Using PET-MAD-S 1.6 in UPET 0.3.1, we searched for the shear strain between [100] and [010] at which the mean nearest-neighbour distance of Al4NiCuRhRu (Pmm2) equalled 2.519 Å within 0.001 Å. Runs could be carried out only at 0, +0.75, +1.5 and +2.25 %, so the search was restricted to these settings.

The first run, at 0 %, gave 2.525 Å. With the first run at the end of the available range and its result too high, every remaining candidate lay on one side. We took +1.5 % next and obtained 2.519 Å. The value was within the tolerance of the target, which ended the search.